For InAs (zinc blende), the transverse speed of sound depends on the pressure. The search seeks a transverse speed of sound of 2.166 km/s, within 0.006 km/s. The calculations use Quantum ESPRESSO with PBEsol. The possible settings are 0, 1.5, 3 and 4.5 GPa. Values between them were not calculated.

The search starts at 0 GPa. This gives 2.179 km/s. A result that is too high at an extreme setting leaves settings on one side only. The search therefore continued with 1.5 GPa. This run gave 2.150 km/s. Between the neighbouring settings 0 GPa and 1.5 GPa, the result crosses the target of 2.166 km/s. Both results remain outside the tolerance. Of the two, 0 GPa comes closest, with 2.179 km/s. By a straight line, the target would be reached at about 0.7 GPa.